The question for B3AsO6 (C2) is at which strain along [001] under uniaxial stress its band gap reaches 7.10 eV, within 0.02 eV. We answer it with GLLB-SC calculations in GPAW. Before these calculations, the structures were relaxed with a different method, r2SCAN. Keep in mind that the calculations can only be done at 0, +1, +2 and +3 %.

First up is +1 %, giving 7.21 eV.

Since the result is too high and a single run gives no direction, we add a run at +2 %, which gives 7.09 eV.

The search ends here, since this is within the tolerance. Total: two runs.

Exactly 7.10 eV would fall at about +1.92 %, going by interpolation between the runs.